Among 12 crystals that contain tellurium, one with a formation energy of -0.94 eV/atom, within 0.03 eV/atom, is sought. Candidates are calculated one at a time with r2SCAN in GPAW.

Already available for each candidate is its mean atomic mass, as follows.

```
candidate    structure  mean atomic mass (u)
Ag6AsPTe8           Pm                   111
Mg3TeSeS          P3m1                    52
Cd4TeSe3          P3m1                   102
PdPtTe4         Pca2_1                   135
MgZnCdTeSe2     Cmc2_1                    81
CsTaTe3       P6_3/mmc                   139
Pb4TeSe2S       I4/mmm                   143
ScZr5GaTe2        Amm2                    92
Mg3Cd3Te5Se       P3m1                    94
Be3CdTe2S2        Cmm2                    57
Hg2Pb2TeSe3       Fmm2                   148
MgZnTeSe          P3m1                    74
```

Among crystals that contain tellurium, a higher mean atomic mass mostly goes with a higher formation energy, according to earlier results. The choice of candidate follows this.

1. The first calculation, for Mg3Cd3Te5Se, gives -0.84 eV/atom.
2. Since the value is too high, MgZnCdTeSe2 follows, with its lower mean atomic mass of 81 u. The result is -0.93 eV/atom.

This crystal meets the target within the tolerance, which ends the search.